**Finding a crystal with the required band gap among crystals that contain carbon**

Problem: which of the 8 crystals that contain carbon has a band gap of 2.7 eV, to within 0.1 eV? The band gap is calculated with r2SCAN+D3(BJ) in VASP 6.6.1, one candidate at a time.

The candidates and their mean nearest-neighbour distances, as found in earlier calculations, are given in the table.

```
candidate  structure  mean nearest-neighbour distance (Å)
Li2C2SN2O         Pm                               1.4409
Si2PbC3         P3m1                               1.9196
Si2SnC3         P3m1                               1.9091
SiC              R3m                               1.8779
ZnCN2           R-3m                               1.4617
Si4PbC5         P3m1                               1.8961
GeSn2C          P3m1                               2.3198
AgCSN         P2_1/m                               1.5996
```

Among crystals that contain carbon, a larger mean nearest-neighbour distance has mostly gone with a smaller band gap in earlier results, and we use this to choose.

Candidate 1 is Si2PbC3, with a band gap of 0.6 eV. Too low, so Li2C2SN2O is tried next, with its smaller mean nearest-neighbour distance of 1.4409 Å. Result: 4.5 eV. From the last two results, a straight line places the target at about 1.6618 Å in mean nearest-neighbour distance. We take AgCSN (1.5996 Å) and obtain 2.3 eV. A linear estimate from the last two results gives a mean nearest-neighbour distance of roughly 1.5707 Å. The closest remaining candidate is ZnCN2, at 1.4617 Å, which gives 2.5 eV. Hence the search for the target of 2.7 eV ends after four runs with no match. Both the guiding rule and the results obtained call for a mean nearest-neighbour distance between 1.4409 Å and 1.4617 Å, and none of the candidates still untried meets this. The nearest was ZnCN2's value of 2.5 eV.